### Crystals of four elements: locating a target formation energy

This entry seeks, among 15 crystals of four elements, one with a formation energy of -1.66 eV/atom, within 0.10 eV/atom. The formation energy is calculated for one candidate at a time with SevenNet-0+D3(BJ) in SevenNet.

From earlier calculations, the mean nearest-neighbour distance of every candidate is already known:

| candidate | structure | mean nearest-neighbour distance (Å) |
|---|---|---|
| MgZnIn4O8 | F-43m | 2.0817 |
| TaCdSbO6 | F-43m | 2.0547 |
| CdHg5Se5S | Pm | 2.6090 |
| ZrPbBi2O6 | R3 | 2.2075 |
| Lu4NbAlO10 | Cc | 1.9360 |
| SrZnNF | P4/nmm | 2.2816 |
| Cs2Cu2Br3Cl3 | Cm | 2.6792 |
| Al2GaInSe6 | R3 | 2.5350 |
| AlGaInN3 | Cc | 1.9467 |
| Sc2AlInN4 | Pmma | 2.1136 |
| ZrHfSi2O8 | I-4m2 | 1.7170 |
| Mg2HgSeS2 | Imm2 | 2.4851 |
| AlIn2PN2 | Cm | 2.0789 |
| BaAl2SnO6 | R32 | 2.0093 |
| LiHf2BiO6 | P4/mmm | 2.1931 |

Within crystals of four elements, earlier results link a larger mean nearest-neighbour distance to a higher formation energy in most cases, which guides the choice of candidates.

The first candidate is BaAl2SnO6, with a formation energy of -2.45 eV/atom.

The value is below the target. A candidate with a larger mean nearest-neighbour distance, ZrPbBi2O6 at 2.2075 Å, gives -1.85 eV/atom.

Linear estimate: a mean nearest-neighbour distance near 2.2703 Å. The closest remaining candidate is SrZnNF, at 2.2816 Å, with a result of -1.64 eV/atom.

With this result, the crystal sought has been found, and the search stops after three runs.